We searched for the share of Se replaced by S that brings the lattice parameter a of BiSbTeSe2 (P2/m) to 7.13 Å within 0.01 Å, using PET-MAD-S 1.6+D3(BJ) in UPET 0.3.1. No setting other than 0, 25, 50, 75 and 100 % can be run.

At 100 %, the starting value is 7.10 Å. With the first run at an extreme setting and its value too low, the search can only continue to one side. 50 % gives 7.15 Å. From a straight line through the last two runs, the estimate is 70 %. The run at 75 %, nearest to it, gives 7.13 Å. The target, 7.13 Å, is met within tolerance, and the search ends.

In order of execution, the runs were as follows.

\begin{tabular}{lr}
\hline
share replaced (\%) & a (Å) \\
\hline
100 & 7.10 \\
50 & 7.15 \\
75 & 7.13 \\
\hline
\end{tabular}